This search varies the shear strain between [110] and [001] for GaN (zinc blende). The target is a band gap of 1.98 eV, give or take 0.01 eV. The calculations use r2SCAN in the unnamed plane-wave code. We can run at 0, +1.5, +3 and +4.5 %. No other settings are possible.

A run at 0 % comes first. It gives 2.17 eV. The first run at an extreme setting gave a value that was too high. This leaves settings on one side only. We therefore try +1.5 %. The result is 2.11 eV. Drawing a straight line through the last two results gives about +4.7 %. The nearest setting we can use is +4.5 %. There the value is 1.98 eV. This is close enough to the target of 1.98 eV. The search is complete.